**Target strain normal to the plane for InP (zinc blende), varying the biaxial strain in the (001) plane**

Target: a strain normal to the plane of -3.56 % for InP (zinc blende), within 0.40 %, to be reached by adjusting the biaxial strain in the (001) plane. Runs use GFN1-xTB in tblite 0.8.0. The settings open to us are limited to -3, -1.5, +1.5 and +3 %.

The first run, at -1.5 %, gives 1.85 %.

Current result too high, and a crystal that is stretched in a plane usually gets thinner across it, so the search moves to +3 %. Result: -3.68 %.

That meets the target of -3.56 %: +3 % gives -3.68 %.

By interpolation between the runs, the setting for exactly -3.56 % is about +2.90 %.